Among 11 crystals that contain bismuth, one with an elastic constant C11 of 160.4 GPa, within 7.0 GPa, is sought. Candidates are calculated one at a time with MACE-MPA-0 in MACE 0.3.16.

Each candidate's volume per atom is known from earlier calculations and appears in the following table.

| candidate | structure | volume per atom (Å³) |
|---|---|---|
| LaRuBi2O6 | R3 | 15.4 |
| SnPbBi2O6 | R-3 | 17.1 |
| CuAuSnBi | P3m1 | 22.8 |
| ScAlBi2O6 | P-6m2 | 14.0 |
| NaLaBi | I4/mmm | 36.0 |
| NaYBiI | P4/mmm | 32.9 |
| LaPtBi | half-Heusler | 27.9 |
| TaCd2BiO6 | R-3 | 14.2 |
| SrMgCuBi2 | P3m1 | 30.1 |
| Hg2BiBr | R-3m | 30.8 |
| Ba2NbBiO6 | P4/mmm | 16.4 |

For crystals that contain bismuth, earlier results show that the elastic constant C11 is mostly lower when the volume per atom is larger, so the next candidate is chosen with that in mind. Calculated first, Hg2BiBr gives an elastic constant C11 of 29.9 GPa. The value falls short, so the next candidate has a smaller volume per atom: LaRuBi2O6 (15.4 Å³), giving 121.2 GPa. Since the value is too low, ScAlBi2O6 follows, with its smaller volume per atom of 14.0 Å³. The result is 165.0 GPa. This crystal meets the target within the tolerance, which ends the search.